For Al2InBN4 (P-42m), the strain along [001] under uniaxial stress giving a uniaxial stress of 1.872 GPa (within 0.400 GPa) is determined by a series of PBEsol runs in Quantum ESPRESSO. Calculations are available for -2, -1, +1 and +2 % only.

The first calculation, at -1 %, results in -2.026 GPa. So far the value is too low. +2 % is tried next, since more stretching needs more tensile stress. It gives 4.330 GPa. A straight line through the last two runs reaches the target at about +0.8 %. The nearest available setting, +1 %, gives 2.129 GPa. This result lies within the tolerance, so no further runs are made.